The task is to find the strain along [1-100] under uniaxial stress at which Zn4HgS5 (R3m) has a uniaxial stress of 0.7 GPa, to within 0.1 GPa. The calculations use Stillinger-Weber in LAMMPS. Our choice is restricted to -1, -0.5, +0.5 and +1 %, because these are the only settings at which a run can be done.

We begin with -1 %, which gives -0.6 GPa. The current value is too low, and since more stretching needs more tensile stress, we choose -0.5 % for the next run. It yields -0.3 GPa. From the last two runs, a straight line suggests +1.17 %. We take the nearest available setting, +1 %, and obtain 0.7 GPa. Since this lies within the tolerance, we stop here.